For Pd (fcc), we look for the share of Pd replaced by Pt at which the shear modulus comes to 71.89 GPa, allowing a deviation of 0.20 GPa. Each run uses PBEsol in Quantum ESPRESSO. Calculations are available only at the following settings: 0, 25, 50 and 75 %.

A first calculation at 0 % returns 52.89 GPa. Here the first result is too low, and it came from an extreme setting. That leaves settings on one side only. Taking 50 % next, we obtain 71.53 GPa. The last step helped but did not go far enough. At 75 % the result is 72.49 GPa. Both neighbours, 50 % and 75 %, miss the target of 71.89 GPa, although it lies between their results. The nearer is 50 %, with 71.53 GPa. By linear interpolation, the target would be met at about 59 %.